Finding a crystal with a wanted minimum direct gap among crystals that contain titanium

There are 15 crystals that contain titanium to choose from, and the one wanted has a minimum direct gap of 3.18 eV, to within 0.07 eV. Its minimum direct gap is found by calculations with PBE in CP2K 2026.2, done for one candidate after another. For each candidate, the mean nearest-neighbour distance has been calculated before, and the values are given in the table below.

```
candidate,structure,mean nearest-neighbour distance (Å)
HfTiPb2O6,P4mm,2.06
SrTiSeO2,Pmm2,2.21
KScTi2O6,Amm2,1.96
KLaZrTiO6,P2/m,2.14
TiSi2SnO8,Immm,1.85
HfTi2GeO8,P2,1.95
La2Ti2O7,Fd-3m,2.08
HfTiSn2O6,Amm2,1.99
TiO2,P6_3/mmc,1.82
CaTiO3,I4/mcm,2.06
ZrTi2SiO8,P-1,1.88
Ca2TiSnO6,Amm2,2.01
Ti2SiO6,C2,1.72
NaLaTi2O6,Fm-3m,2.11
Zr2TiO6,I4/mmm,2.17
```

For crystals that contain titanium, previous calculations suggest that a larger mean nearest-neighbour distance usually goes together with a smaller value of the minimum direct gap. The search made use of this trend. The first candidate is SrTiSeO2, and its minimum direct gap comes out as 1.21 eV. The value is too low. The next choice is therefore TiO2, which has a smaller mean nearest-neighbour distance of 1.82 Å, and its result is 3.19 eV. This result is close enough to the target of 3.18 eV, so the search ends with this crystal after two runs.